Calculations with PBEsol in Quantum ESPRESSO 7.5 are used, one candidate at a time, to find which of 12 films with (11-20) faces that contain tellurium reaches an ionisation energy of 4.73 eV, allowing 0.03 eV.

Values of the mean nearest-neighbour distance from earlier calculations are available for all candidates and are shown below.

\begin{tabular}{lrrr}
\hline
candidate & crystal structure & film & mean nearest-neighbour distance (Å) \\
\hline
Cd2Hg2Te3Se(11-20) & P3m1 & 9.1 Å & 2.71 \\
Zn5Te3Se2(11-20) & R3m & 6.3 Å & 2.49 \\
MgZnTe2(11-20) & R3m & 8.8 Å & 2.64 \\
Cd2HgTe2Se(11-20) & P3m1 & 9.0 Å & 2.69 \\
HgCdTe2(11-20) & – & 9 Å, Te at the surface & 2.77 \\
CdHgTeS(11-20) & P3m1 & 6.6 Å & 2.55 \\
SnPb4Te3S2(11-20) & R-3m & 8.8 Å & 2.86 \\
ZnSnTeC(11-20) & R3m & 3.8 Å & 2.17 \\
Pb2TeS(11-20) & R-3m & 8.7 Å & 2.82 \\
Ge2SnTe2Se(11-20) & P3m1 & 6.3 Å & 2.65 \\
Cd3TeSe2(11-20) & P3m1 & 8.8 Å & 2.62 \\
CdPbTe2(11-20) & R-3m & 8.8 Å & 2.86 \\
\hline
\end{tabular}

For films with (11-20) faces that contain tellurium, earlier calculations indicate that where the mean nearest-neighbour distance is larger, the ionisation energy is mostly lower. This trend steers the search. The first candidate is Cd2HgTe2Se(11-20), with a calculated ionisation energy of 5.24 eV. As the result is too high, the search moves to a larger mean nearest-neighbour distance and takes SnPb4Te3S2(11-20) (2.86 Å), which comes out at 4.66 eV. As the result is too low, the search moves to a smaller mean nearest-neighbour distance and takes Pb2TeS(11-20) (2.82 Å), which comes out at 4.70 eV. With this the result falls inside the tolerance, which identifies the crystal that was looked for.